# Setting the biaxial strain in the (010) plane for a given minimum direct gap of Ga2B3N5 (Cm)

This page records a search for the biaxial strain in the (010) plane that gives Ga2B3N5 (Cm) a minimum direct gap of 3.997 eV, within 0.030 eV. All runs were made with r2SCAN in VASP 6.6.1. Only the settings -1.5, -0.75, 0, +0.75 and +1.5 % can be used for the runs.

The first run is made at -0.75 %, and 4.326 eV is obtained. Too high a value is found, but one run does not show the direction. A second run at +0.75 % gives 3.998 eV. This result is accepted, as it falls within the tolerance of the target. The search required two runs.